For Al2RhRu (P4/mmm), the strain along [110] under uniaxial stress giving a uniaxial stress of -6.06 GPa, with a tolerance of 0.60 GPa, was searched for. The calculations were carried out at the PBE level using the unnamed plane-wave code. No runs can be carried out except at -2, -1, +1 and +2 %.

The starting point was +2 %, for which 5.60 GPa was found. So far the result is too high. It is known that more stretching needs more tensile stress. Accordingly, +1 % is chosen as the next setting, and 2.85 GPa is obtained.

A straight line through the last two runs reaches the target at about -2.2 %. The nearest available setting, -2 %, was used next and gave -6.02 GPa. The target of -6.06 GPa is thus met within the tolerance, and the search is ended after three runs.

The following table lists every run in the sequence in which it was carried out.

| strain (%) | uniaxial stress (GPa) |
|---|---|
| 2 | 5.60 |
| 1 | 2.85 |
| -2 | -6.02 |